The problem is to find the thickness of a hydrogen-capped film with (10-10) faces at which the minimum direct gap of SiC (wurtzite) reaches 3.22 eV, within 0.01 eV. Calculations with PBE in GPAW are used to answer it. All structures entered the calculations in the form obtained from an earlier relaxation with PBEsol. The admissible settings for a run are 8, 10.7, 13.3 and 16 Å. No other values can be treated.

Starting at 16 Å, we obtain 2.94 eV. The first run was placed at one end of the range of settings, and its result came out too low. Only settings on one side are left to try, so the search moves to 10.7 Å, which gives 3.07 eV. The last step went in the right direction but not far enough, so we go further, to 8 Å. This gives 3.22 eV. The result therefore meets the target within the tolerance. In total, three runs were needed.